This entry searches for the pressure at which Ta3VO10 (Pm) has a mean nearest-neighbour distance of 1.8446 Å, within 0.0005 Å. All runs use PBEsol in the unnamed code. Runs are available only at 0, 2.5, 5 and 10 GPa.

The first run is at 0 GPa. It gives 1.8467 Å. So far the value is too high. The search moves to 5 GPa because pressure usually brings the atoms closer together. Result: 1.8426 Å. By a straight line through the last two results, the target lies near 2.6 GPa. So the next run is at 2.5 GPa. It gives 1.8444 Å. This is within the tolerance. The search ends.